At which biaxial strain in the (001) plane does the density of TiNb2MoC2 (Cm) reach 7.537 g/cm³? A deviation of 0.020 g/cm³ is allowed. The runs use PBEsol in VASP. The settings at which a calculation may be performed are restricted to -4.5, -3, -1.5 and 0 %.

At 0 %, the first run yields 7.476 g/cm³. So far the result was too low. It is known that stretching a crystal usually lowers its density. That pointed to −3 % as the next setting. The run gave 7.651 g/cm³. A straight line through the last two runs reaches the target at about −1.0 %. The nearest available setting is −1.5 %. It gives 7.541 g/cm³. The target is met within the tolerance. That ends the search after three runs.